**Screening crystals of two elements for a chosen band gap**

The task: among 15 crystals of two elements, find one with a band gap of 2.160 eV, give or take 0.200 eV. Each candidate is calculated separately with HSE06@PBE, using GPAW. All crystal structures were first relaxed with r2SCAN, and the calculations were then done on those structures. The table below gives the mean atomic mass of each candidate, which is known beforehand.

```
candidate     structure  mean atomic mass (u)
HgF2           fluorite                 79.53
SiGe3              Imm2                 61.49
MgO           rock salt                 20.15
SnO2               Fddd                 50.24
Li2O       antifluorite                  9.96
CsO                Immm                 74.45
Y2O3               R-3c                 45.16
Rb3Sb          P6_3/mmc                 94.54
ZnSe        zinc blende                 72.18
SnO2             P3_221                 50.24
CsN3             P4/mmm                 43.73
Sr2Ge              Pnma                 82.62
KN3                R-3m                 20.28
BaS           NiAs type                 84.70
LiN3               R-3m                 12.24
```

For crystals of two elements, earlier results show the mean atomic mass and the band gap mostly moving in opposite directions, so a higher mean atomic mass suggests a smaller band gap. That guides our choice.

1. First up is MgO, with a result of 6.630 eV.
2. That's above the target. Next is Sr2Ge, whose mean atomic mass is higher at 82.62 u, and it gives 0.848 eV.
3. A straight line through the last two results puts the target at a mean atomic mass of about 68.44 u. Of the remaining candidates, ZnSe comes nearest (72.18 u), and it gives 2.294 eV.

The result is close enough, so the search can stop here with this crystal.